# Finding the pressure that gives GeBiSbSe4 (I-4m2) a target lattice parameter c

At which pressure does the lattice parameter c of GeBiSbSe4 (I-4m2) come to 10.69 Å, within 0.02 Å? To answer this, PBEsol calculations are run in GPAW at several settings. The set of settings for which runs can be carried out is fixed to 0, 2, 4 and 8 GPa.

Starting at 4 GPa, the calculation returns 10.90 Å. The current result is too high. Since pressure usually shortens the lattice parameters, the next setting is chosen on the side that corrects this, which is 8 GPa. It gives 10.70 Å. This result is within the tolerance, so the search ends here.